### Picking a crystal by its minimum direct gap from among crystals of space group C2/m

Which of 12 crystals of space group C2/m has a minimum direct gap of 1.500 eV, within 0.100 eV? I calculated the minimum direct gap with WC in GPAW 26.7.0, one candidate at a time. All structures were first relaxed with PBE, and the calculations start from those.

Each candidate's mean atomic mass was available before the search:

| candidate | mean atomic mass (u) |
|---|---|
| HfSi3O8 | 32.6 |
| LuAlSi2O7 | 33.6 |
| MgTiO3 | 24.0 |
| ZrHfO4 | 55.6 |
| LuGaO3 | 58.5 |
| NaAuO2 | 63.0 |
| Al2O3 | 20.4 |
| YAlSi2O7 | 25.8 |
| BiS2 | 91.0 |
| Sc2GaInCd2O8 | 44.8 |
| TaAlO4 | 45.3 |
| MgGeO3 | 29.0 |

Among crystals of space group C2/m, earlier results suggest that a higher mean atomic mass mostly goes with a smaller minimum direct gap. That gave me a way to choose. The first candidate is TaAlO4, and its minimum direct gap comes out as 4.383 eV. That is too high, so next comes a crystal with a higher mean atomic mass: BiS2, with 91.0 u. It gives 1.199 eV. The result is below the target, so I picked NaAuO2, whose mean atomic mass is lower at 63.0 u. It gives 1.482 eV. NaAuO2 meets the target with 1.482 eV, after three runs.